**Entropy at 298 K of TiSi2 (Fddd) as a function of pressure**

A series of PBEsol calculations with VASP 6.6.1 was used to identify the pressure at which the entropy at 298 K of TiSi2 (Fddd) comes to 18.31 J/(K·mol of atoms), within 0.10 J/(K·mol of atoms). Calculations are available only at the following settings: 0, 4, 8 and 12 GPa.

The first setting, 0 GPa, gives a value of 20.48 J/(K·mol of atoms).

Since the initial calculation was performed at the extreme setting and already exceeded the target, the search could continue in one direction only. The setting 4 GPa was examined next and yielded 19.66 J/(K·mol of atoms).

A straight line through the last two runs reaches the target at about 10.6 GPa. The nearest available setting, 12 GPa, gives 18.31 J/(K·mol of atoms).

This agrees with the target of 18.31 J/(K·mol of atoms) within the tolerance, and the search ends after three runs.

For reference, all calculations are collected below in the sequence in which they were carried out.

\begin{tabular}{lr}
\hline
pressure (GPa) & entropy at 298 K (J/(K·mol of atoms)) \\
\hline
0 & 20.48 \\
4 & 19.66 \\
12 & 18.31 \\
\hline
\end{tabular}